The goal is a lattice parameter a of 4.2228 Å, within 0.0040 Å, for Bi2Se3 (R-3m), and the setting we vary is the share of Se replaced by Cl. All runs use PBE+D3(BJ) in Quantum ESPRESSO. Because runs can only be done at 0, 4.76, 8.33 and 16.67 %, the question has to be settled at one of these settings.

The search begins at 4.76 %, where the value is 4.1643 Å. This is too low, and a single run does not tell us which way to go, so a second run is made at 8.33 %. It gives 4.1865 Å. From a straight line through the previous two points, the target should lie at roughly 14.2 %. Running at the nearest setting, 16.67 %, gives 4.2213 Å. This meets the tolerance, and the search is finished.